For Al6CuPt (P4/mmm), the question is which pressure gives a density of 6.37 g/cm³, with a tolerance of 0.03 g/cm³. The runs use r2SCAN in VASP. Calculations are available only at 0, 3, 6 and 12 GPa.

The search begins at 3 GPa, which gives 5.99 g/cm³.

The value found up to this point is too low. Pressure raises the density, so the search moves to 12 GPa, where the result is 6.37 g/cm³.

The target is reached within the tolerance, and the search finishes here.